**Adjustment of pressure to set the maximum zone-centre phonon frequency without LO shift of BeTe (zinc blende)**

The maximum zone-centre phonon frequency without LO shift of BeTe (zinc blende) was to be brought to 496.41 cm⁻¹, within 3.00 cm⁻¹, by choice of the pressure. The runs used PBEsol in Quantum ESPRESSO. The set of settings was fixed in advance at 0, 2, 4 and 6 GPa, so runs could be made at these values only.

The first run, at 0 GPa, gave 477.02 cm⁻¹. With the first run already at the end of the available settings and its result too low, only one side was left to search. The run at 2 GPa followed and gave 497.17 cm⁻¹.

With this the target was reached within the tolerance. The search took two runs in total. Interpolation between the runs put the exact value of 496.41 cm⁻¹ at about 1.92 GPa.